### Screening crystals that contain tungsten for a target mean nearest-neighbour distance

One candidate at a time, the mean nearest-neighbour distance is calculated with PET-OMat-S in UPET 0.3.1 until one of 14 crystals that contain tungsten gives 1.85 Å within 0.04 Å.

The mean atomic mass is already known for each candidate:

| candidate | structure | mean atomic mass (u) |
|---|---|---|
| Rb2WO4 | spinel | 59.82 |
| Ta3AgW4 | Pm | 173.26 |
| V2WO8 | Cmm2 | 37.61 |
| LuWO4 | Cmmm | 70.47 |
| Ti3WSi4 | Pmm2 | 54.97 |
| ReW | CsCl type | 185.03 |
| CoNiW2Si8 | P2/m | 59.17 |
| CoWPb2O6 | Fm-3m | 75.32 |
| ZrTa2Nb2WN6 | P-6 | 75.57 |
| FeW | Cmmm | 119.84 |
| Cu2WSnO6 | R-3 | 52.56 |
| WGeO5 | I4mm | 48.07 |
| Ta4WC5 | R-3m | 96.77 |
| WP | WC type | 107.41 |

Among crystals that contain tungsten, those with a higher mean atomic mass have mostly had a larger mean nearest-neighbour distance in earlier results. The choice follows this trend. Run 1: Ti3WSi4. Result 2.62 Å. Since the value is above the target, V2WO8 follows, with its lower mean atomic mass of 37.61 u. It gives 1.78 Å. The last two results, joined by a straight line, place the target near a mean atomic mass of 39.06 u. Of the remaining candidates, WGeO5 (48.07 u) is closest. Result 1.83 Å. This crystal meets the target within tolerance, found after three runs. End of search.